### Tuning the volume per atom of Al4AsP3 (R3m) through the strain along [11-20] under uniaxial stress

At which strain along [11-20] under uniaxial stress does the volume per atom of Al4AsP3 (R3m) come to 20.59 Å³, within 0.01 Å³? This is answered with calculations using PET-OMAD-S+D3(BJ) in UPET 0.3.1. At settings other than -1, -0.5, 0, +0.5 and +1 %, no runs could be done.

At -0.5 %, the first calculation gives 20.46 Å³. Up to this point the value was too low. It is known that stretching a crystal usually gives it more volume, so the search moved to +0.5 % and obtained 20.55 Å³. From a straight line through the last two runs, the target should be reached near +0.94 %. The run at +1 %, the nearest available setting, gives 20.59 Å³. The difference from the target is within the tolerance, and the search was complete after three runs.